**Volume per atom of NbCrGe (P-62m) as a function of strain along [0001] under uniaxial stress**

We search for the strain along [0001] under uniaxial stress that brings the volume per atom of NbCrGe (P-62m) to 14.79 Å³. The tolerance is 0.01 Å³. All runs use PET-MAD-S 1.6 in UPET 0.3.1. Calculations can be done for 0, +1.5, +3 and +4.5 % and for no other setting.

A run at 0 % comes first. It gives 14.60 Å³.

The value so far is too low. We know that stretching a crystal usually gives it more volume. This points to +3 % as the next setting. It gives 14.80 Å³.

This result meets the target. The search stops after two runs.